**Which biaxial strain in the (010) plane gives ScTi3C4 (Cmmm) the wanted density**

Runs with PBEsol in VASP determine at which biaxial strain in the (010) plane the density of ScTi3C4 (Cmmm) equals 4.586 g/cm³, within 0.020 g/cm³. We can run calculations only at -3, -1.5, 0, +1.5 and +3 %.

The first run, at -3 %, gives 4.932 g/cm³. The current result is too high, and stretching a crystal usually lowers its density. The next run therefore uses 0 % and yields 4.705 g/cm³. A linear estimate from the last two runs puts the target near +1.6 %. We run at +1.5 %, the closest available setting, and obtain 4.598 g/cm³. The result matches the target of 4.586 g/cm³ within the tolerance, and the search stops after three runs.